The question is which of 12 crystals that contain magnesium has an effective electron mass of 0.358 mₑ, within 0.010 mₑ. The effective electron mass is calculated for one candidate at a time with PBEsol in VASP 6.6.1. For each candidate, the table below lists the band gap from earlier calculations.

| candidate | structure | band gap (eV) |
|---|---|---|
| MgZn2HgS4 | Pm | 1.163 |
| MgCd4Te5 | I-4m2 | 0.934 |
| BaCaMg4P4 | P2/m | 1.137 |
| MgSc2ZnAl2O8 | Imm2 | 3.748 |
| MgSiO3 | R-3c | 3.666 |
| Mg2Cd2Te3Se | C2 | 1.366 |
| Mg2TeS | P-4m2 | 1.589 |
| Mg3ZnTeSe2S | Amm2 | 0.784 |
| Mg3Zr2O7 | Cmc2_1 | 4.389 |
| Mg5HgTe6 | Cm | 1.574 |
| Mg5Se2S3 | I-4m2 | 2.769 |
| Mg4Te3S | Cm | 1.809 |

The choice is guided by earlier results for crystals that contain magnesium. In these, crystals with a larger band gap mostly also have a larger effective electron mass. Starting with Mg2Cd2Te3Se, the effective electron mass is 0.126 mₑ. Too low, so I pick Mg4Te3S, whose band gap is larger at 1.809 eV. Its result is 0.234 mₑ. Below target. The next choice is Mg5Se2S3, with a larger band gap of 2.769 eV, giving 0.223 mₑ. Mg5Se2S3 does not follow the rule of thumb: its result moved away from the target. So band gap is not the whole story. The search goes on. Since the value is too low, a larger band gap is needed. MgSiO3 has 3.666 eV and gives 0.361 mₑ. That matches the target of 0.358 mₑ, and the search stops after four runs.